This section records a search among 14 crystals that contain silicon for one with a band gap of 1.484 eV, within 0.050 eV. Each candidate was calculated in turn with B3PW91 in PySCF. All calculations start from structures that I relaxed earlier with PBEsol.

The mean atomic mass of each candidate is already known and is listed below.

```
candidate  structure  mean atomic mass (u)
Si7Sn             Pm                    39
Si3Ge            R3m                    39
SiSn        wurtzite                    73
Si3Ge3Sn2       P3m1                    67
SiGe2           C2/m                    58
Li2SiN2       I4/mmm                    14
SiGe3          P-4m2                    61
TiSiO4          Cmmm                    23
Si2Ge          P-3m1                    43
SiGe3          P-6m2                    61
Si3Ge5         P-43m                    56
SiGe            P3m1                    50
Si3Ge3SnC         Cm                    54
SiGe3           P3m1                    61
```

I relied on a trend seen in earlier results for crystals that contain silicon: where the mean atomic mass is higher, the band gap mostly falls. For the first candidate, Si3Ge3SnC, the band gap is 1.035 eV. Too low, so I looked for a lower mean atomic mass and took Si2Ge (43 u). The result is 1.579 eV. A straight line through the last two results puts the target at a mean atomic mass of about 45 u. Of the remaining candidates, SiGe comes nearest, at 50 u. It gives 1.478 eV. I therefore take this crystal as the answer to the search, after three runs in total.